For TaNbO5 (Pmc2_1), the effective hole mass is to be brought to 1.707 mₑ, within 0.009 mₑ, by choice of strain along [100] under uniaxial stress. Each run is a calculation with PBE in SIESTA. The geometries come from an earlier relaxation with PBEsol. Runs can be carried out at -4.5, -3, -1.5 and 0 % and at no other setting.

At 0 %, the first run yields 1.749 mₑ. The first run, made at the end of the available range, gave too high a value. This leaves the settings on one side only. Of these, -1.5 % is next, and it yields 1.708 mₑ. The tolerance is met, so no further run is needed.